# Searching crystals that contain antimony for a wanted longitudinal speed of sound

We search 12 crystals that contain antimony for one with a longitudinal speed of sound of 5.265 km/s, allowing 0.070 km/s either way. Each candidate is calculated on its own, with PBE in CP2K 2026.2.

The table below lists the mean nearest-neighbour distance for each candidate, taken from earlier calculations.

| candidate | structure | mean nearest-neighbour distance (Å) |
|---|---|---|
| Al2InSbP2 | P3m1 | 2.452 |
| InBSbP | R3m | 2.213 |
| LiSbS2 | R-3m | 2.737 |
| AlTlSb2 | P-4m2 | 2.778 |
| B3SbAsP | P3m1 | 2.061 |
| MgCuSb | half-Heusler | 2.735 |
| Ru3Sb | Cu3Au type | 2.805 |
| InAlSb2 | P-4m2 | 2.755 |
| InSb | zinc blende | 2.881 |
| AlGaSbAs | Pmm2 | 2.566 |
| MnIrSb | half-Heusler | 2.664 |
| Al2GaSb2As | Imm2 | 2.566 |

To choose well, we use what earlier results show for crystals that contain antimony, namely that a larger mean nearest-neighbour distance mostly comes with a lower longitudinal speed of sound.

The first candidate is MnIrSb, which gives 4.158 km/s. To bring the value up, we go to a crystal with a smaller mean nearest-neighbour distance: AlGaSbAs, at 2.566 Å. This gives 4.675 km/s. If we draw a straight line through the last two results, the target falls at a mean nearest-neighbour distance of about 2.454 Å. The closest remaining candidate is Al2InSbP2 (2.452 Å), which gives 5.288 km/s. This crystal matches the target of 5.265 km/s, so we are done after three runs.